Among 9 crystals of four elements, one was sought with a band gap of 4.275 eV, within 0.080 eV. The B3LYP calculations, run in VASP, took one candidate at a time. The calculations started from structures that had already been relaxed with PBEsol. For each candidate, the mean atomic mass was known beforehand:

| candidate | mean atomic mass (u) |
|---|---|
| BaTi2SnO6 (Amm2) | 45 |
| Rb2ScTlCl6 (Fm-3m) | 63 |
| Ba2ZrTiO6 (Fm-3m) | 51 |
| YAlInN3 (P3m1) | 45 |
| LiIn3Sb2Te2 (P-4m2) | 106 |
| Al6Sb2As3P (Cm) | 55 |
| MgScSe2I (P2/m) | 71 |
| HfSi4GeN8 (P1) | 34 |
| MgZnGe2O4 (Pm) | 37 |

For crystals of four elements, earlier results suggested that a higher mean atomic mass usually meant a smaller band gap, so the search followed that lead.

Al6Sb2As3P was calculated first. Its band gap came to 2.363 eV.

Since the value was below the target, HfSi4GeN8 was tried next, with a lower mean atomic mass of 34 u. The result was 4.278 eV.

With that result, the search had found its crystal after two runs.